**Target band gap of MgGeN2 (Pna2_1): scan over biaxial strain in the (100) plane**

The question was at which biaxial strain in the (100) plane the band gap of MgGeN2 (Pna2_1) would come to 2.297 eV, with a tolerance of 0.020 eV. Calculations with PBE+D3 in SIESTA 5.4.2 were used to answer it. The available settings were 0, +1, +2 and +3 %, and no runs were made at other values.

The first run, at 0 %, gave 2.549 eV.
The opening run sat at one end of the range of settings, and its result was too high. That left settings on one side only, and the run at +2 % that followed gave 2.291 eV.
With this result inside the tolerance, the search was complete after two runs.
An interpolation between the runs gave about +1.95 % as the setting for exactly 2.297 eV.